This experiment determines, with GLLB-SC in GPAW, the strain along [100] under uniaxial stress at which In2Si2O7 (C2/m) has a band gap within 0.01 eV of 5.63 eV. Geometries were taken from a prior relaxation with PBEsol. The protocol allows calculations at -2.4, -1.2, 0, +1.2 and +2.4 % and at no intermediate or further settings.

The first run is made at 0 % and gives 5.51 eV. With the result below the target and only one point available, a probe at +2.4 % follows and yields 5.35 eV. The step went the wrong way, so the next run is at -2.4 %, on the other side. It gives 5.63 eV. This meets the target of 5.63 eV within the tolerance, and the search stops here.